Hg2TeS (P-4m2): solving for the biaxial strain in the (001) plane that yields a given volume per atom

The question here is at which biaxial strain in the (001) plane the volume per atom of Hg2TeS (P-4m2) reaches 32.14 Å³, within 0.02 Å³. We answer it with MACE-MPA-0 calculations in MACE. The settings available for a run are -1, -0.5, 0, +0.5 and +1 %, and nothing in between.

Running at 0 % first, we obtain 32.01 Å³.

We know that stretching a crystal usually gives it more volume. With the current value too low, the workflow steps to +0.5 % and obtains 32.10 Å³.

We keep going the same way, now to +1 %, since the last step did not reach the target. The result is 32.20 Å³.

The search ends without a match. The target 32.14 Å³ lies between the results for +0.5 % and +1 %, which are neighbouring settings, but neither result is within the tolerance. The closest is +0.5 %, with 32.10 Å³. A straight line between the two results reaches the target at about +0.70 %.